Using GPAW 26.7.0 with PBE+D3(BJ), we calculate the change in volume per atom of 14 point defects in crystals that contain tungsten, one at a time, looking for a value of -1.93 % within 0.20 %.

The table below lists the distance to the site's neighbours of every candidate, taken from earlier calculations.

| candidate | crystal structure | defect | mean distance to neighbours (Å) |
|---|---|---|---|
| Ta2WMoS8 | Pmm2 | 6.25% Cl | 2.497 |
| WMoSe3S | P3m1 | P-doped, cell of 24 atoms | 2.429 |
| WMo3Te4S4 | Pm | 25% P | 2.415 |
| WTeSe | P6_3mc | P-doped, cell of 24 atoms | 2.412 |
| W3MoTe4Se4 | Pmm2 | 25% Bi | 2.916 |
| WSnSeS3 | P3m1 | As-doped, −1% biaxial strain in the (0001) plane, cell of 24 atoms | 2.582 |
| Nb2WMoS8 | P3m1 | 12.5% Ta | 2.447 |
| NbWTeS3 | P3m1 | Se-doped, cell of 24 atoms | 2.572 |
| WMoTe4 | Pm | Bi-doped, cell of 24 atoms | 2.849 |
| WMoTe2S2 | P3m1 | P-doped, cell of 36 atoms | 2.447 |
| W3MoSe5S3 | P3m1 | Bi-doped, cell of 36 atoms | 2.879 |
| TaWMo2Se8 | P-6m2 | 25% Sb | 2.768 |
| W2TeSe3 | Pmn2_1 | 16.7% I | 2.821 |
| W4Te3Se5 | P3m1 | As-doped, cell of 36 atoms | 2.551 |

In earlier results for point defects in crystals that contain tungsten, crystals with a larger distance to the site's neighbours have usually had a larger change in volume per atom. The search makes use of this trend.

We start with W3MoTe4Se4 with 25% Bi. Its change in volume per atom is calculated to be 0.71 %. Since the value is too high, we try As-doped WSnSeS3, whose distance to the site's neighbours is smaller at 2.582 Å. The result is -1.81 %. That matches the target of -1.93 % within the tolerance, and the search is complete after two runs.